We want to find the pressure at which Sr2ZrHfO6 (Fm-3m) has a density of 6.94 g/cm³, give or take 0.03 g/cm³. The runs use PBEsol in SIESTA 5.4.2. Only the settings 0, 5, 10 and 15 GPa can be computed, and the search is restricted to these values.

We start at 10 GPa and obtain 6.78 g/cm³.

The result so far is too low, and pressure raises the density. On that basis the search continues with 15 GPa, which returns 6.94 g/cm³. The result lies within the tolerance, which completes the search after two runs.